# Finding a wanted mean nearest-neighbour distance among crystals that contain lead

This search asks which of 13 crystals that contain lead has a mean nearest-neighbour distance of 2.085 Å to within 0.030 Å. Candidates are calculated one by one with MACE-MPA-0, using MACE. Each candidate's mean atomic mass is available in advance, as listed below.

| candidate | structure | mean atomic mass (u) |
|---|---|---|
| BaPbSO | R3m | 98.15 |
| Mg2Pb4TeSe4S | Amm2 | 112.75 |
| Si4Ge2Pb3C5 | Cm | 67.09 |
| PbSe | zinc blende | 143.09 |
| GePb3C2 | Cm | 119.71 |
| Pb5SeS4 | R-3m | 124.32 |
| La2GePbO6 | P4/mmm | 65.36 |
| Ba2ZrPbO6 | P4/mmm | 66.91 |
| SnPb4Te2Se3 | R3m | 143.96 |
| PbS | NiAs type | 119.63 |
| Hg2PbS3 | P-3m1 | 117.43 |
| FeCoCuPb | F-43m | 96.38 |
| HfTaPb2O6 | Fm-3m | 86.98 |

Earlier work on crystals that contain lead shows that their mean nearest-neighbour distances mostly grow with their mean atomic masses, so the mean atomic mass of a candidate is a fair guide to its mean nearest-neighbour distance.

1. The first candidate is PbSe, and its mean nearest-neighbour distance comes out as 2.973 Å.
2. The result is above the target. Next is HfTaPb2O6, with a lower mean atomic mass of 86.98 u, which gives 2.213 Å.
3. This is too high, so we go to a crystal with a lower mean atomic mass: Si4Ge2Pb3C5, whose mean atomic mass is 67.09 u. It gives 2.085 Å.

The search ends here, since this crystal is the one sought.